**How the uniaxial stress of B3PN2 (Imm2) responds to strain along [100] under uniaxial stress**

At which strain along [100] under uniaxial stress does B3PN2 (Imm2) have a uniaxial stress of -9.63 GPa, to within 0.90 GPa? We address this with LDA calculations in Quantum ESPRESSO 7.5. Calculations could be carried out at -1.6, -0.8, +0.8 and +1.6 % and at no other settings.

Run one is at -0.8 %, with a result of -4.76 GPa. The result so far is too high. It is known that more stretching needs more tensile stress. The next run therefore uses -1.6 %. It gives -9.79 GPa. The tolerance is met, and the search stops after two runs. By interpolation, the setting for exactly -9.63 GPa is about -1.575 %.